The task: among 12 crystals of space group R3m that contain zinc, find one whose volume per atom is 17.055 Å³, within 1.000 Å³. We run PBE in VASP for one crystal at a time.

The table below gives the known mean atomic mass of each candidate.

| candidate | mean atomic mass (u) |
|---|---|
| MgZn4S5 | 45 |
| ZnHg6Te6Se | 151 |
| ZnAlTlO4 | 52 |
| Mg2Zn3Se5 | 64 |
| Zn3AlInO6 | 39 |
| ZnHgTeS | 106 |
| MgZn4Se5 | 68 |
| MgZn4O5 | 37 |
| Li2Zn | 26 |
| K4ZnBiAs | 72 |
| ZnSiBiP | 83 |
| Mg2ZnPbTe4 | 104 |

Earlier results give us a rule of thumb for crystals of space group R3m that contain zinc. When the mean atomic mass is higher, the volume per atom is mostly larger too. This guides which candidate we try. Our first calculation is for ZnHg6Te6Se. It gives 34.929 Å³. The result is too high. We move to a lower mean atomic mass and take ZnSiBiP (83 u). It gives 25.157 Å³. The linear estimate from the last two results is a mean atomic mass of about 27 u. Li2Zn, at 26 u, is the nearest one left. Its result is 16.533 Å³. The search is over after three runs: this crystal is the one we were looking for.